This section searches 10 crystals that contain silicon for a minimum direct gap of 3.8 eV, with a tolerance of 0.1 eV. We compute the minimum direct gap of one candidate after another with r2SCAN+D3(BJ) in VASP. The geometries rest on PBE, with which we relax each crystal before the calculations reported here. The table below gives the known mean atomic mass of each candidate.

| candidate | structure | mean atomic mass (u) |
|---|---|---|
| Si3Ge3N8 | Imm2 | 30 |
| SiO2 | P3_121 | 20 |
| SiO2 | rutile | 20 |
| Si3GeO8 | C2/m | 24 |
| SiO2 | P6_222 | 20 |
| Ga2SiO5 | Pnnm | 31 |
| SnSiO4 | I-4 | 35 |
| Si2GeO6 | C2 | 25 |
| MgSiO3 | Pnma | 20 |
| SiO2 | I4/mmm | 20 |

The choice of the next candidate follows a trend seen in earlier results for crystals that contain silicon: a higher mean atomic mass mostly comes with a smaller minimum direct gap.

The first candidate is SiO2 (P3_121), and its minimum direct gap comes out as 6.6 eV. Since the result exceeds the target, the next candidate has a higher mean atomic mass. We take Ga2SiO5 (31 u) and find 3.8 eV. With this crystal the search reaches its goal. It takes two runs in all.